## Search over biaxial strain in the (010) plane for a target density of CuBiO2 (Immm)

The density of CuBiO2 (Immm) was to be brought to 7.790 g/cm³, within 0.010 g/cm³, by choice of the biaxial strain in the (010) plane. The runs used vdW-DF-C09 in SIESTA 5.4.2. Runs were possible only at the following settings: -2.25, -1.5, -0.75 and 0 %.

At 0 %, the first run gave 7.716 g/cm³.

So far the value had been too low. It is known that stretching a crystal usually lowers its density. On that basis -0.75 % was chosen next, and it gave 7.797 g/cm³.

The result fell within the tolerance, and no further runs were needed.